Which pressure gives the target lattice parameter c for KLuS2 (R-3m)

To find out which pressure brought the lattice parameter c of KLuS2 (R-3m) to 21.7045 Å (within 0.0200 Å), I did a series of calculations in MACE 0.3.16 with MACE-MPA-0. Runs were possible at 0, 0.5, 1 and 2 GPa and at no other settings.

The starting point was 1 GPa, and the run there gave 21.6050 Å. Since pressure usually shortens the lattice parameters and the current value was too low, the next run went to 0 GPa. That run gave 21.8085 Å. The last two runs, joined by a straight line, pointed to about 0.51 GPa. The closest setting I could use was 0.5 GPa, and it gave 21.7013 Å. With that run inside the tolerance, the search was complete after three runs.

Below is the full list of runs, in the same order as they were made.

```json
[
  {"pressure (GPa)": 1, "c (Å)": 21.6050},
  {"pressure (GPa)": 0, "c (Å)": 21.8085},
  {"pressure (GPa)": 0.5, "c (Å)": 21.7013}
]
```